Share of Sr replaced by Ba as a handle on the lattice parameter c of SrHg (CsCl type)

For SrHg (CsCl type), we want the share of Sr replaced by Ba that gives a lattice parameter c of 6.7759 Å within 0.0200 Å. Calculations with PBEsol in ABINIT 10.8.3 settle this. Keep in mind that runs can be done only at 0, 33.3, 66.7 and 100 %.

The first run, at 66.7 %, gives 7.0144 Å.

The value is above the target. Since one run gives no direction, we try 100 % next, which gives 7.1127 Å.

The result moved further from the target. Going the other way, to 33.3 %, gives 6.9048 Å.

The last step went the right way but not far enough, so we go further, to 0 %. It gives 6.7858 Å.

This meets the target of 6.7759 Å within the tolerance, so no further runs are needed. In total the search took four runs.